This search targets a change in volume per atom of -1.97 % (within 0.30 %) for Al2Au (antifluorite) by varying the pressure. All runs use MACE-MPA-0 in MACE. The settings available to me were 2.5, 5, 7.5 and 10 GPa, and I have no results in between.

I begin at 10 GPa, where I find -7.17 %. My first result, obtained at one limit of the settings, was below the target. With only one direction left to explore, I ran 5 GPa next and obtained -4.03 %. The last two runs, joined by a straight line, put the target at roughly 1.7 GPa. At 2.5 GPa, the nearest available setting, I find -2.16 %. This is close enough to -1.97 % to meet the tolerance, and I stopped there.

The runs are summarized below in the order in which they were made.

```
pressure (GPa)  change in volume (%)
10                             -7.17
5                              -4.03
2.5                            -2.16
```